Mean nearest-neighbour distance of MgCdSeS (Pmm2) as a function of biaxial strain in the (001) plane

Task: find the biaxial strain in the (001) plane at which MgCdSeS (Pmm2) has a mean nearest-neighbour distance of 2.499 Å, give or take 0.001 Å. Each run uses PET-OMAD-S in UPET 0.3.1. We can only run the calculations at -3, -2, -1 and 0 %.

We start at 0 %. The result is 2.504 Å. The current value is too high. It is known that stretching a crystal usually moves its atoms apart. This points towards -2 %, which gives 2.495 Å.

A linear estimate from the last two points puts the target near -1.1 %. We run at -1 %, the closest setting on offer, and get 2.499 Å. The result falls within the tolerance. No further runs are needed.